Goal: an effective electron mass of 3.13 mₑ for NaCO2 (P2_1/c), within 0.03 mₑ, by choosing the strain along [010] under uniaxial stress. Method: PBEsol, run in VASP. Runs are available only at -1, -0.5, 0, +0.5 and +1 %.

The search starts at 0 %, which gives 3.02 mₑ. The value lies below the target. One point does not fix the direction. So we try +0.5 % next, which gives 2.89 mₑ. A straight line through the last two runs reaches the target at about -0.42 %. The nearest available setting is -0.5 %. It gives 3.15 mₑ. The target was 3.13 mₑ. This result lies within the tolerance, so we stop after three runs.

The table lists every run described above, in the order in which it was made.

| strain (%) | electron mass (mₑ) |
|---|---|
| 0 | 3.02 |
| 0.5 | 2.89 |
| -0.5 | 3.15 |